At which biaxial strain in the (001) plane does the strain normal to the plane of Si3N4 (Fd-3m) reach −0.531 %? A deviation of 0.100 % is allowed. The runs use r2SCAN+D3(BJ) in VASP. The settings at which a calculation may be performed are restricted to -1.5, -0.75, +0.75 and +1.5 %.

The search begins at +1.5 %. There the value is −1.050 %.

So far the result was too low. It is known that a crystal that is stretched in a plane usually gets thinner across it. That pointed to +0.75 % as the next setting. The run gave −0.527 %.

The target is −0.531 %, and this is within the tolerance. We stop here.